Out of 10 crystals that contain nitrogen, we want the one with a band gap of 3.4 eV, within 0.1 eV. Candidates are calculated in turn with PBE, using SIESTA 5.4.2. The crystal structures were relaxed beforehand with r2SCAN, a different method from the one used here.

For all candidates the mean atomic mass is known in advance:

| candidate | mean atomic mass (u) |
|---|---|
| YScGa2N4 (P4mm) | 41 |
| YGa2BN4 (P3m1) | 37 |
| Ta6NbSbN8O8 (P1) | 64 |
| Nb4CN3 (P3m1) | 53 |
| ZrTa3Nb4N8 (P3m1) | 70 |
| Hf3TiCN3 (P4mm) | 80 |
| SiGeSn4N8 (Pm) | 49 |
| HfTiCN (P4/mmm) | 63 |
| Si3N4 (Fd-3m) | 20 |
| ZrHfTi2N2 (Amm2) | 66 |

The choice follows a trend seen for crystals that contain nitrogen. Earlier results show that a higher mean atomic mass mostly comes with a smaller band gap.

For Hf3TiCN3, the first candidate, the band gap is 0.0 eV. That is too low, so the next pick has a lower mean atomic mass: YGa2BN4, at 37 u. It gives 1.8 eV. The result falls short, so we pick Si3N4, whose mean atomic mass is lower at 20 u. We get 3.4 eV. That is close enough to 3.4 eV. This crystal is the answer, and the search took three runs.